Calculations with r2SCAN-L, run in VASP, are used to find the biaxial strain in the (0001) plane at which ZnBeS2 (R3m) has an in-plane stress of -2.333 GPa to within 0.300 GPa. The available settings are limited to -1.6, -0.8, +0.8 and +1.6 %.

The search starts at -0.8 %, which gives -1.445 GPa.

With the result too high and given that more stretching needs more tensile stress, the search moves to -1.6 %: -2.942 GPa.

Neither -1.6 % nor -0.8 %, adjacent among the available settings, lands within the tolerance of the target value, though -2.333 GPa lies between their results. Closest: -1.6 %, giving -2.942 GPa. Interpolating linearly gives roughly -1.27 %.